Target: a mean nearest-neighbour distance of 2.0656 Å for SnO2 (Pa-3), within 0.0007 Å, set by shear strain between [110] and [001]. Runs use HSE06 in VASP. Runs can be performed at 0, +1.12, +2.25 and +3.38 % and at no other setting.

Starting at 0 % gives 2.0796 Å. The first run used an extreme setting and gave a value that is too high, which leaves settings on one side only. The next is +1.12 %, giving 2.0749 Å. A linear estimate from the last two runs puts the target near +3.3 %. The closest setting available is +3.38 %, which gives 2.0654 Å. This meets the target within the tolerance, and no further runs are needed.

The following table collects each run described, in chronological order.

| strain (%) | mean nearest-neighbour distance (Å) |
|---|---|
| 0 | 2.0796 |
| 1.12 | 2.0749 |
| 3.38 | 2.0654 |